**Crystals that contain phosphorus: which one has the wanted formation energy**

Which of 13 crystals that contain phosphorus has a formation energy of -0.34 eV/atom, within 0.04 eV/atom? Candidates are calculated one at a time with LDA using CP2K. Each candidate has a known mean atomic mass. These values are listed here.

| candidate | structure | mean atomic mass (u) |
|---|---|---|
| SiPbP2 | R3m | 74.3 |
| Al2InSbP2 | P3m1 | 58.7 |
| Al2InAs2P | I-4m2 | 58.3 |
| Sn3P2N2 | P2_1/m | 63.7 |
| BPS4 | I-4 | 28.3 |
| InP | zinc blende | 72.9 |
| Ca6As3P | R-3m | 49.6 |
| Ca2PBr | P-6m2 | 47.8 |
| GaB5P2N4 | P3m1 | 20.1 |
| CrP | NiAs type | 41.5 |
| Ag3SnP7 | P2_1/m | 59.9 |
| Al2Ga2PN3 | Pm | 33.3 |
| Al4As3P | Pm-3m | 45.5 |

Candidates are chosen with one trend in mind. In earlier results for crystals that contain phosphorus, those with a higher mean atomic mass mostly show a higher formation energy.

The first crystal tried is Al2Ga2PN3, with a formation energy of -0.86 eV/atom.

The result is below the target. The next candidate should have a higher mean atomic mass. That is Al2InSbP2, at 58.7 u, which gives -0.29 eV/atom.

The last two results, joined by a straight line, suggest a mean atomic mass of about 56.5 u. Al2InAs2P is nearest among those left, at 58.3 u. It gives -0.42 eV/atom.

The search ends here without a match. Based on the results so far and the rule that guided the search, the wanted crystal should have a mean atomic mass between 58.3 u and 58.7 u. None of the untried candidates falls in that range. The closest result was that of Al2InSbP2, at -0.29 eV/atom.